**A search of crystals of space group P6_3/mmc for a chosen formation energy**

The aim is to identify, among 11 crystals of space group P6_3/mmc, a crystal with a formation energy of -1.4620 eV/atom within 0.0300 eV/atom, calculating the formation energy of one candidate after another with PBE+D3(BJ) in Quantum ESPRESSO 7.5.

Values of the volume per atom from earlier calculations are available for all candidates and are shown below.

| candidate | volume per atom (Å³) |
|---|---|
| NaI | 39.656 |
| GaSe | 24.547 |
| GaTe | 30.039 |
| InSe | 29.384 |
| HgBiO2 | 19.605 |
| BiS2 | 23.678 |
| Al3Si | 15.323 |
| Al3Ge | 16.513 |
| SiC | 15.846 |
| SiS2 | 17.490 |
| GaS | 21.591 |

The choice is guided by earlier results for crystals of space group P6_3/mmc, in which the formation energy mostly falls as the volume per atom rises.

The crystal BiS2 comes first, and its formation energy turns out to be -0.0587 eV/atom. To bring the result down, a crystal with a larger volume per atom is needed, and NaI, with a volume per atom of 39.656 Å³, gives -1.4526 eV/atom. This meets the target of -1.4620 eV/atom within the tolerance, so this crystal is the match, after two runs.